Adjusting biaxial strain in the (001) plane to reach a specified in-plane stress in Zr4Ti3N7 (C2/m)

Which biaxial strain in the (001) plane gives Zr4Ti3N7 (C2/m) an in-plane stress of -8.935 GPa, to within 0.900 GPa? This is determined by calculations with MACE-MPA-0 in MACE. Runs are possible at -2, -1, +1 and +2 % only.

The search begins at +1 %, which gives 4.203 GPa.

The search moves to -2 %, because the value is too high and more stretching needs more tensile stress. At -2 % the result is -9.043 GPa.

This matches the target within tolerance. Two runs in total.